Of 17 crystals of three elements, the one whose effective hole mass equals 0.251 mₑ to within 0.040 mₑ is to be identified. Calculations are done singly, with PBEsol using VASP 6.6.1.

The candidates and their band gap, as obtained in earlier calculations, are as follows.

```
candidate  structure  band gap (eV)
KZnSb          P-6m2            0.5
LaYTe3          P3m1            0.7
NaAg3I4        P-43m            1.7
Na6S5O          P31m            0.9
Sb2TeS2       I4_1md            1.0
Zn7CdO8         Amm2            0.4
OsAsP       P2_12_12            0.5
CsInS2         I-42d            1.9
InAlSb2        P-4m2            0.5
CsAuCl3       I4/mmm            0.5
BaHfS3          Pnma            1.1
LiCu7O4         C2/m            0.9
GdYO3           P3m1            3.3
MgZn5O6         P31m            1.1
LiGaSe2        P-3m1            0.6
CsAg2Br3        Cmcm            2.1
InB2N3        Cmc2_1            2.5
```

Earlier results for crystals of three elements show that those with a larger band gap mostly have a larger effective hole mass. This trend guides the choice of candidates here.

1. The search began with KZnSb. Its effective hole mass came out as 0.120 mₑ.
2. As the value is too low, the search moved to a larger band gap, choosing LaYTe3 (0.7 eV). The calculation gave 0.218 mₑ.

The result matches the target of 0.251 mₑ, so this is the crystal that was looked for. The search took two runs.